To answer at which strain along [11-20] under uniaxial stress the volume per atom of TiTaW2 (P-3m1) reaches 16.16 Å³ within 0.01 Å³, runs with PBEsol in VASP are carried out. Only the settings -1, 0, +1 and +2 % were available for the runs.

Starting at 0 %, the calculation gives 16.11 Å³. It is known that stretching a crystal usually gives it more volume. With the present value too low, the next run therefore uses +2 %, which yields 16.21 Å³. A straight line through the last two runs reaches the target at about +1.0 %. The nearest available setting is +1 %, and it gives 16.16 Å³. The tolerance is satisfied at this point, which concludes the search.